# Cd2SeS (P4/mmm): steering its mean nearest-neighbour distance with the pressure

We look for the pressure that gives Cd2SeS (P4/mmm) a mean nearest-neighbour distance of 2.7275 Å, within 0.0040 Å, using LDA calculations in VASP. The available runs cover 0, 2, 4, 6 and 8 GPa and nothing in between.

Starting from 4 GPa, the calculation gives 2.6964 Å. So far the result is too low, and pressure usually brings the atoms closer together. That points the search toward 0 GPa, where the value becomes 2.7347 Å. Since the target falls between the values at 0 GPa and 4 GPa, we try 2 GPa, which sits between them, and get 2.7145 Å. No setting reaches the target of 2.7275 Å. It lies between the results for the neighbouring settings 0 GPa and 2 GPa, but neither is within the tolerance. The closer of the two is 0 GPa, with 2.7347 Å, and a straight line between the two results meets the target at about 0.7 GPa.